Task: search 8 crystals of space group I4mm for a degree of spin polarisation near the Fermi level of 49.90 % within 2.00 %, running AM05 in VASP for one candidate at a time. Structures: relaxed with PBEsol before the calculations reported here. The mean atomic mass of each candidate is already known:

```
candidate  mean atomic mass (u)
ZrTi3CrN5                 35.69
HfTi3CrN5                 44.41
Ti3CrMoN5                 36.16
HfRuPb2O6                 79.00
Fe4Ni3                    57.07
Fe2CoNi2                  57.60
LuVCd                    112.77
CoNi2Mo2                  73.64
```

Guide: in earlier results for crystals of space group I4mm, the degree of spin polarisation near the Fermi level is mostly higher where the mean atomic mass is higher.

The search begins with HfRuPb2O6, giving 70.79 %.

The result is above the target, so we move to a lower mean atomic mass and take Fe4Ni3, at 57.07 u. Result: 29.21 %.

Linear estimate from the last two results: a mean atomic mass of about 67.98 u. The closest remaining candidate is CoNi2Mo2, at 73.64 u. It gives 49.58 %.

This is the one looked for. It agrees with 49.90 % within the tolerance.